Among 16 films that contain silicon, the task is to find a crystal whose work function is 6.018 eV to within 0.070 eV. The work function is calculated with PBEsol, in Quantum ESPRESSO 7.5, candidate by candidate. Below is the mean nearest-neighbour distance of each candidate, taken from earlier calculations.

| candidate | crystal structure | film | mean nearest-neighbour distance (Å) |
|---|---|---|---|
| V2SiC(11-20) | R-3m | 7.2 Å | 2.10 |
| CrPdSiSb(10-10) | – | 7 Å, Si at the surface | 2.52 |
| CoSi2(110) | fluorite | 9.4 Å | 2.28 |
| SiC(10-10) | NiAs type | 9.9 Å | 1.99 |
| PdPtSiGe(010) | P2_1/m | 7.2 Å | 2.39 |
| NbSi2(001) | I4/mmm | 8.2 Å | 2.53 |
| NiRuSi4(100) | C2/m | 6.2 Å | 2.33 |
| La2HgSi2Pb(010) | Imm2 | 9.1 Å | 2.75 |
| CoNiSi2(110) | P4/mmm | 7.8 Å | 2.33 |
| SrSi2(110) | I4_1/amd | 7.8 Å | 2.59 |
| ZrHf2Si3(100) | – | 10 Å, Zr at the surface | 2.54 |
| TiPdSi2(010) | Pmn2_1 | 17.2 Å | 2.50 |
| HfTiSi2(100) | – | 7 Å, Ti at the surface | 2.48 |
| Ni2SiGe(100) | – | 9 Å, Ge at the surface | 2.33 |
| ZrSiTe(100) | P4/nmm | 20.4 Å | 2.74 |
| Ti2AlPt2Si3(010) | – | 11 Å, Al at the surface | 2.50 |

Among films that contain silicon, a larger mean nearest-neighbour distance has mostly gone with a smaller work function in earlier results. The choice follows this.

1. Candidate one is La2HgSi2Pb(010): 3.225 eV.
2. That is too low. The next candidate has a smaller mean nearest-neighbour distance: V2SiC(11-20) (2.10 Å), which gives 3.961 eV.
3. The last result is too low, so a crystal with a smaller mean nearest-neighbour distance comes next: SiC(10-10), at 1.99 Å. It gives 6.048 eV.

The result is close enough to the target, and the search among crystals stops here.